## Finding the biaxial strain in the (0001) plane that gives Li2IrOsO6 (R-3) a chosen mean nearest-neighbour distance

Here the task is to find the biaxial strain in the (0001) plane that brings the mean nearest-neighbour distance of Li2IrOsO6 (R-3) to 1.9005 Å, with a tolerance of 0.0020 Å. The runs are done with PBE in VASP. My calculations are limited to the following settings: -3, -2, -1 and 0 %.

I begin at 0 %, which gives 1.9222 Å. I have a value that is too high. Because stretching a crystal usually moves its atoms apart, the next setting to try is -2 %, and it yields 1.9003 Å. That is within the tolerance, so I stop here.